### Finding the biaxial strain in the (0001) plane that gives Ni2Pt (P-3m1) a chosen mean nearest-neighbour distance

Using PBEsol in VASP, we look for the biaxial strain in the (0001) plane at which Ni2Pt (P-3m1) has a mean nearest-neighbour distance of 2.483 Å, give or take 0.001 Å. The available settings are -3, -2, -1 and 0 %. Calculations at any other setting cannot be requested.

The search begins with a run at 0 %, which gives 2.485 Å. The current value is too high. Since stretching a crystal usually moves its atoms apart, the next setting has to lie on the side that corrects this, which is -1 %. It gives 2.480 Å. The search ends without a setting inside the tolerance. The target of 2.483 Å falls between the results of -1 % and 0 %, two neighbouring settings, but neither lands close enough. The better of them is 0 %, at 2.485 Å. Linear interpolation between the two results gives about -0.4 % for the target.